This search seeks the biaxial strain in the (001) plane for which the mean nearest-neighbour distance of ZrTi2Pb3O9 (Pmm2) equals 2.018 Å within 0.001 Å. All runs are r2SCAN calculations in VASP. Only the settings -1, 0, +1 and +2 % are available for calculation.

A first calculation at +2 % gives 2.037 Å. The search has so far given a value that is too high. We used the fact that stretching a crystal usually moves its atoms apart to choose the next setting. That setting is +1 %. The result is 2.030 Å. A straight line through the last two runs reaches the target at about -0.7 %. The nearest available setting is -1 %, which gives 2.018 Å. This result matches the target of 2.018 Å within the tolerance. The search ends here, after three runs.